Which of these 10 crystals that contain titanium has a minimum direct gap of 0.74 eV, within 0.08 eV? We find out by calculating minimum direct gap for one candidate after another with PBE in VASP 6.6.1.

Let's start from what we have: the formation energy of every candidate, known from earlier calculations.

```json
[
  {"candidate": "Sr2ZrTiO6", "structure": "Fm-3m", "formation energy (eV/atom)": -3.216},
  {"candidate": "CaTi2SnO6", "structure": "Amm2", "formation energy (eV/atom)": -2.752},
  {"candidate": "CaTiSO2", "structure": "P4/mmm", "formation energy (eV/atom)": -2.465},
  {"candidate": "BaSrHfTiO6", "structure": "Pmm2", "formation energy (eV/atom)": -3.263},
  {"candidate": "BaTi2PbO6", "structure": "Pmm2", "formation energy (eV/atom)": -2.716},
  {"candidate": "TiCdSi2O7", "structure": "C2", "formation energy (eV/atom)": -2.546},
  {"candidate": "Zr3TiSe8", "structure": "Amm2", "formation energy (eV/atom)": -1.172},
  {"candidate": "Zr2HfTiSe8", "structure": "Amm2", "formation energy (eV/atom)": -1.167},
  {"candidate": "HfTiSi2N4O2", "structure": "P1", "formation energy (eV/atom)": -1.756},
  {"candidate": "Mg2HfTiO6", "structure": "Fm-3m", "formation energy (eV/atom)": -2.564}
]
```

Looking at earlier results for crystals that contain titanium, we see that a higher formation energy usually comes with a smaller minimum direct gap. That tells us where to look.

Our first calculation is for HfTiSi2N4O2, and it gives 2.47 eV. The value being too high, the search turns to Zr2HfTiSe8, which has a higher formation energy (-1.167 eV/atom). Its calculated value is 0.57 eV. From a straight line through the last two results, the target sits at about -1.220 eV/atom in formation energy. Nearest of the remaining candidates is Zr3TiSe8 (-1.172 eV/atom), which gives 0.71 eV. So the search stops here: this crystal is the one, found after three runs.